Goal: find which of 10 crystals of space group I-4 comes to a band gap of 0.7 eV, within 0.1 eV. I ran LDA in VASP, one candidate after another.

I collected the volume per atom of the candidates from earlier calculations in this table:

```
candidate,volume per atom (Å³)
Cu2ZnSnS4,18.9
YNbGe2O8,10.3
AlInCu2Se4,22.1
ZnAu2SiSe4,22.8
ZnCu2GeS4,17.7
AlGaAg2Te4,29.1
Al2CuAgTe4,27.7
Be2SiSnN4,9.4
HfHg2Se4,26.9
BeTeO4,14.1
```

The choice follows a trend seen earlier among crystals of space group I-4, where a larger volume per atom mostly goes with a smaller band gap.

1. I started with HfHg2Se4, which gives 1.0 eV.
2. Above the target, so I went to a larger volume per atom. AlGaAg2Te4 (29.1 Å³) gives 0.7 eV.

This is the crystal I was looking for, so the search ends here.